Films with (010) faces that contain phosphorus: locating a crystal with a prescribed electron affinity

We searched 9 films with (010) faces that contain phosphorus for a crystal whose electron affinity equals 3.965 eV to within 0.050 eV, calculating one candidate at a time with HSE06@PBE in GPAW. Prior to these calculations, the structures were relaxed with r2SCAN.

Earlier calculations had given the band gap of every candidate. These values are collected in the following table.

| candidate | crystal structure | film | band gap (eV) |
|---|---|---|---|
| CdP2(010) | Pna2_1 | 5.5 Å | 1.50 |
| AlGa3P2N2(010) | Cm | 5.3 Å | 1.91 |
| Al3AsPN(010) | Imm2 | 7.4 Å | 1.52 |
| ZnSnAsP(010) | Cc | 4.1 Å | 1.64 |
| GaIn3P4(010) | Cm | 8.1 Å | 2.25 |
| Al3Ga2P5(010) | Cm | 7.7 Å | 2.13 |
| Al2GaInSb2P2(010) | Cm | 4.1 Å | 2.27 |
| Ga4InP5(010) | Cm | 5.8 Å | 1.13 |
| Ga2InAsP2(010) | Cm | 6.0 Å | 1.13 |

Candidates were selected using the trend found earlier for films with (010) faces that contain phosphorus: a larger band gap mostly came with a smaller electron affinity.

1. For Ga2InAsP2(010), the first crystal calculated, the result was 4.516 eV.
2. Since the value exceeded the target, the next candidate had a larger band gap. This was ZnSnAsP(010) (1.64 eV), which gave 3.994 eV.

This value agreed with the target of 3.965 eV within the tolerance, and the crystal was taken as the one sought.